Hf2Pd (I4/mmm): which biaxial strain in the (001) plane gives a Fermi velocity of 4.50 ×10⁵ m/s, to within 0.02 ×10⁵ m/s? Calculations with PBE+SOC in FLEUR should answer this. These calculations use geometries relaxed earlier with PBEsol. Possible settings for the runs: -1, -0.5, 0, +0.5 and +1 % only.

Starting at +0.5 % gives 4.84 ×10⁵ m/s. The value is too high, but a single run gives no direction. Tried −0.5 % next and got 4.63 ×10⁵ m/s. A straight line through the last two runs reaches the target at about −1.12 %. Nearest available setting is −1 %, which gives 4.50 ×10⁵ m/s. Inside the tolerance, so search finished. Total: three runs.